### The density of states near the Fermi level of crystals that contain bismuth: a screening for a target value

Which of 9 crystals that contain bismuth has a density of states near the Fermi level of 0.24 states/eV per atom, within 0.02 states/eV per atom? Calculations with PW91 in GPAW are run for one candidate at a time. The geometries used here come from an earlier relaxation with PBEsol. The mean atomic mass is already known for every candidate. The table below lists it.

| candidate | mean atomic mass (u) |
|---|---|
| TiBiO3 (cubic perovskite) | 60.97 |
| RuBiO3 (R3c) | 71.61 |
| AlGaBi2 (P3m1) | 128.67 |
| CuBiSe2 (R3m) | 107.62 |
| TiAl2BiO6 (R32) | 40.68 |
| SiPbBi2 (R3m) | 163.31 |
| Bi2TeO2 (I4/mmm) | 115.51 |
| MgCuBi (half-Heusler) | 98.94 |
| AlRuBi2O6 (Fm-3m) | 64.20 |

Among crystals that contain bismuth, a higher mean atomic mass mostly goes with a smaller value of the density of states near the Fermi level, according to earlier results. The search uses this relation.

1. The search starts with CuBiSe2, which gives 0.42 states/eV per atom.
2. Too high a value calls for a higher mean atomic mass. The candidate AlGaBi2, with 128.67 u, is calculated next and gives 0.03 states/eV per atom.
3. A linear estimate based on the two most recent results suggests a mean atomic mass of about 117.34 u. The nearest remaining crystal is Bi2TeO2, whose mean atomic mass is 115.51 u. It gives 0.04 states/eV per atom.

The search ends without a match. The results so far and the rule that guided the search put the mean atomic mass of the wanted crystal between 107.62 u and 115.51 u. None of the untried candidates falls in that range. The closest result was that of CuBiSe2, at 0.42 states/eV per atom.